### Adjustment of biaxial strain in the (0001) plane to reach a chosen volume per atom for Sc2GaInO6 (R3)

The question addressed here is at which biaxial strain in the (0001) plane the volume per atom of Sc2GaInO6 (R3) equals 12.012 Å³ to within 0.010 Å³. Calculations with MACE-MPA-0 in MACE 0.3.16 are used to answer it. The available runs are restricted to the settings 0, +0.5, +1 and +1.5 %.

The initial run is made at 0 % and gives 11.811 Å³. As the current value is too low and stretching a crystal usually gives it more volume, the search moves to +0.5 %. The result there is 11.881 Å³. A linear estimate from the last two runs places the target near +1.44 %. The closest setting available, +1.5 %, yields 12.019 Å³. This lies within the tolerance, and the search is complete after three runs.

Listed in chronological order, the runs were as follows.

\begin{tabular}{lr}
\hline
strain (\%) & volume per atom (Å³) \\
\hline
0 & 11.811 \\
0.5 & 11.881 \\
1.5 & 12.019 \\
\hline
\end{tabular}